The share of Ge replaced by Zr at which the static permittivity of SiGeO4 (P2) comes to 5.46, within 0.06, is sought. Calculations were performed with r2SCAN in the unnamed plane-wave code. No settings other than 0, 33.3, 66.7 and 100 % were considered in the calculations.

A first run is made at 100 %. It gives 6.36. The extreme setting used first gave too high a value. Consequently, only the settings on one side were left to be tried, and the run with 66.7 % followed, yielding 6.07. Since the target was approached but not reached, the setting is moved further, to 33.3 %. This gives 5.50. The target 5.46 is thereby reached within the tolerance, and no further runs were made.